To find the biaxial strain in the (001) plane that brings the band gap of LaTa2AlSe8 (C2) to 0.346 eV (within 0.005 eV), I ran a series of PBE calculations with CP2K. The settings available are 0, +1.5, +3 and +4.5 %. No other values can be run.

The first run, at +4.5 %, gives 0.356 eV. Too high on the first try, and that try was already at one end of the range. So the remaining candidates all lie on one side, and the next run uses +3 %, giving 0.331 eV. Between +3 % and +4.5 % the result passes through 0.346 eV, yet both land outside the tolerance. There is no setting in between to try. Of the two, +4.5 % comes closer, giving 0.356 eV. Interpolating linearly, the target would be reached at roughly +3.9 %.